The question here is which of 13 crystals that contain indium has a minimum direct gap of 0.335 eV, within 0.080 eV. The minimum direct gap was calculated with r2SCAN in VASP, for one candidate at a time.

The mean atomic mass of every candidate is known in advance and is listed below.

| candidate | structure | mean atomic mass (u) |
|---|---|---|
| GaInAs2 | P-4m2 | 84 |
| In5AsP4 | I-4m2 | 77 |
| MgIn4HgS8 | F-43m | 67 |
| InPO4 | Cmmm | 35 |
| InAgS2 | Pna2_1 | 72 |
| YSc2InN4 | Pmm2 | 44 |
| NbInO4 | I-4m2 | 45 |
| AlIn5P6 | Cm | 66 |
| In2Si2O7 | C2/m | 36 |
| Sc6AlInN8 | C2/m | 33 |
| Y2ScInN4 | I-4m2 | 49 |
| Al2InP3 | I-4m2 | 44 |
| MgIn2O4 | spinel | 45 |

In earlier results for crystals that contain indium, the mean atomic mass and the minimum direct gap mostly move in opposite directions, so that a higher mean atomic mass goes with a smaller minimum direct gap. We use this to pick candidates. We started with YSc2InN4, which gives 1.173 eV. Too high a value calls for a higher mean atomic mass. The next candidate is MgIn4HgS8, at 67 u, and it gives 1.534 eV. The rule of thumb fails for MgIn4HgS8, whose result lies further from the target. The mean atomic mass alone does not determine the outcome, so we proceed with further candidates. Since the result is too high, we moved to a higher mean atomic mass and calculated GaInAs2 (84 u), obtaining 0.288 eV. This meets the target: GaInAs2 gives 0.288 eV. In total, three runs were made.